### Selecting one of the crystals that contain aluminium by its mean nearest-neighbour distance

Calculations with PBE in the unnamed code search 13 crystals that contain aluminium for a mean nearest-neighbour distance of 2.50 Å, within 0.03 Å. One candidate is calculated at a time.

Each candidate's mean atomic mass is known beforehand, as listed below.

```
candidate	structure	mean atomic mass (u)
InAlN2	R3m	42
AlBP2	C2/m	25
Al2GaPd2Pt	Cmmm	89
Al2In2CoAu	R-3m	90
ScAlN2	C2	25
TiNbAl4	P2	41
YAl2N3	P-3m1	31
Al2Ga8Sb6AsP3	P1	76
Al4Co3Ni	Im-3m	43
Zn6Al3GaO12	Cm	33
Al7As6P	R3m	48
MgAl2O4	Imma	20
Al4Ni3Ag	R-3m	49
```

Earlier results for crystals that contain aluminium show that those with a higher mean atomic mass mostly have a larger mean nearest-neighbour distance. This trend guided the choice of candidates.

The search starts with AlBP2. The result is 2.02 Å. The result is too low. The next crystal, Al2Ga8Sb6AsP3, has a higher mean atomic mass of 76 u. It yields 2.52 Å. This is the crystal that was looked for. No further crystals were checked.